The question addressed here is what pressure gives ZnCdO2 (I4_1/amd) a volume per atom of 10.953 Å³, to within 0.030 Å³. Each step is a calculation with r2SCAN, carried out in VASP 6.6.1. The available settings are limited to 0, 2.5, 5 and 10 GPa.

Run 1 is at 0 GPa and gives 11.573 Å³. The current value is too high, and pressure lowers the volume per atom. The search therefore continued with 5 GPa, which produced 11.245 Å³. On a straight-line estimate the target falls at about 9.5 GPa, so the next run is at the nearest setting, 10 GPa. It gives 10.962 Å³. That lies close enough to 10.953 Å³, and the search stops after three runs.